The target was a band gap of 5.250 eV, within 0.020 eV, for Ba2SnO4 (I4/mmm), to be reached by choosing the biaxial strain in the (001) plane. The calculations were done with GLLB-SC in GPAW. The structures used here had first been relaxed with PBE. The calculations could be set up only at the following settings: -3.6, -2.4, -1.2 and 0 %.

The search began at 0 %, which gave 4.898 eV. The value from the first run, made at the edge of the available settings, was too low. This left settings on one side only. -2.4 % came next and gave 5.136 eV. The straight line through the two latest points met the target at about -3.5 %. At -3.6 %, the nearest available setting, the result was 5.250 eV. The result matched the target of 5.250 eV within the tolerance, and no further runs were made.